The task was to find the strain along [100] under uniaxial stress at which the minimum direct gap of Y2Si2O7 (P2_1/m) reached 5.553 eV, within 0.004 eV. This was determined with revPBE calculations in VASP 6.6.1. Structural relaxation had been done separately, with PBEsol. Only the settings -2, -1, 0, +1 and +2 % were available for runs.

At 0 %, the initial run yielded 5.605 eV. The first value was above the target. A probe at +1 % was made next and yielded 5.583 eV.

By linear estimate from the two latest runs, the target lay near +2.4 %. The next run used +2 % and gave 5.551 eV. This satisfied the target value, 5.553 eV, within the tolerance. The search was stopped after three runs.

The runs described above are listed below in the order in which they were carried out.

```
strain (%)  minimum direct gap (eV)
0                             5.605
1                             5.583
2                             5.551
```